## Searching crystals of space group I4/mmm that contain fluorine for a chosen formation energy

We search 11 crystals of space group I4/mmm that contain fluorine for a formation energy of -1.6948 eV/atom, within 0.0600 eV/atom, calculating one candidate at a time with PBEsol in VASP 6.6.1. Previous calculations supply the volume per atom for all candidates, which the table shows.

```
candidate     volume per atom (Å³)
K2CaF4                       18.32
Ba2Co2S2OF2                  16.83
Al2TlAgF8                    13.36
Ba2Ni2S2OF2                  16.33
Mg3Br4F2                     25.00
Li3Cl2F                      14.18
Na5Li3F8                     10.95
ZnCd2Br4F2                   29.34
Cs2InAgCl4F2                 25.11
K2MnF4                       16.20
K2MgF4                       14.71
```

Earlier results for crystals of space group I4/mmm that contain fluorine show that those with a larger volume per atom mostly have a higher formation energy. We use this to guide the choice.

First we calculate Ba2Co2S2OF2, which gives a formation energy of -1.9289 eV/atom. Since the value lies below the target, we move to a larger volume per atom and take Mg3Br4F2, at 25.00 Å³. It yields -2.1091 eV/atom. The value for Mg3Br4F2 departs from the target, against expectation. We keep in mind that the volume per atom is only a guide, and go on. We need a higher value, so we choose ZnCd2Br4F2, with a larger volume per atom of 29.34 Å³. Its result is -1.2202 eV/atom. The last two results, on a straight line, place the target at a volume per atom near 27.02 Å³. Cs2InAgCl4F2 lies closest with 25.11 Å³ and gives -1.7297 eV/atom. That value matches the target, -1.6948 eV/atom, and the search ends after four runs.